Which of 13 crystals that contain tungsten has a density of states near the Fermi level of 0.262 states/eV per atom, to within 0.020 states/eV per atom? The density of states near the Fermi level is calculated with PW91 in SIESTA, one candidate at a time. The crystal structures had been relaxed beforehand with PBEsol. The table lists the candidates together with their mean atomic masses, which are already known.

<table>
<tr><th>candidate</th><th>mean atomic mass (u)</th></tr>
<tr><td>GaW3C (Pm-3m)</td><td>127</td></tr>
<tr><td>Ta2W3 (Fmmm)</td><td>183</td></tr>
<tr><td>WMoSi3Ge (Cm)</td><td>73</td></tr>
<tr><td>TaWMoN3 (P3m1)</td><td>84</td></tr>
<tr><td>WO2 (P4_2/mnm)</td><td>72</td></tr>
<tr><td>WP2 (C2/m)</td><td>82</td></tr>
<tr><td>WSiC2 (P3m1)</td><td>59</td></tr>
<tr><td>Nb2WMo2 (C2/m)</td><td>112</td></tr>
<tr><td>TaWMoP3 (P3m1)</td><td>92</td></tr>
<tr><td>ZrWN2 (P-6m2)</td><td>76</td></tr>
<tr><td>W3Mo2 (C2/m)</td><td>149</td></tr>
<tr><td>Rh3W (P6_3/mmc)</td><td>123</td></tr>
<tr><td>TiWO5 (Amm2)</td><td>45</td></tr>
</table>

For crystals that contain tungsten, earlier results indicate that the density of states near the Fermi level is mostly higher where the mean atomic mass is higher. We let this steer the search. The search opens with Ta2W3, which gives 0.538 states/eV per atom. Since the value is too high, we choose GaW3C, with a lower mean atomic mass of 127 u, and obtain 0.538 states/eV per atom. To bring the value down, we move to WO2, whose mean atomic mass of 72 u is lower. Its result is 0.250 states/eV per atom. The answer is WO2, which gives 0.250 states/eV per atom. This took three runs.